Exercise: adjusting the biaxial strain in the (001) plane to set the volume per atom of GeSb (rock salt)

Using SIESTA 5.4.2 with PBE, we search for the biaxial strain in the (001) plane at which the volume per atom of GeSb (rock salt) equals 26.2 Å³ within 0.1 Å³. Calculations are possible at 0, +1, +2 and +3 %, but not at any setting in between.

We start at 0 %, which gives 25.3 Å³. The current value is too low, and stretching a crystal usually gives it more volume. This points towards +1 %, where the result is 25.7 Å³. From a straight line through the two most recent points, the target lies near +2.3 %. At +2 %, the nearest available setting, the result is 26.2 Å³. This result is close enough to the target, so no further runs are needed.

The runs discussed so far are summarised below, in the order in which they were performed.

| strain (%) | volume per atom (Å³) |
|---|---|
| 0 | 25.3 |
| 1 | 25.7 |
| 2 | 26.2 |